The strain along [100] under uniaxial stress is varied until the calculated mean nearest-neighbour distance of Al2GaBAs4 (Cm) comes within 0.0007 Å of 2.2842 Å. All runs use r2SCAN in VASP 6.6.1. The admissible settings for a run are limited to 0, +0.8, +1.6 and +2.4 %.

At 0 %, the first run yields 2.2796 Å. At this stage the result was too low. It is known that stretching a crystal usually moves its atoms apart. Accordingly, the search moved to +0.8 %, where the calculated value was 2.2840 Å. As this is within the tolerance of the target value, no further runs were made. The search required two runs.